# Strain along [010] under uniaxial stress needed to reach a target transverse strain in GaIn3As2P2 (Cm)

We look for the strain along [010] under uniaxial stress at which the transverse strain of GaIn3As2P2 (Cm) equals -0.13 %, allowing a tolerance of 0.03 %. The answer comes from calculations with r2SCAN in VASP. Keep in mind that runs exist only for -1, -0.5, +0.5 and +1 %, so the answer must be one of these settings.

A first calculation at -0.5 % yields 0.13 %.

Because a crystal that is stretched in one direction usually shrinks across it, a result that is too high tells us which side to search on. The next run uses +0.5 % and gives -0.13 %. Since this lies within the tolerance, the search is finished.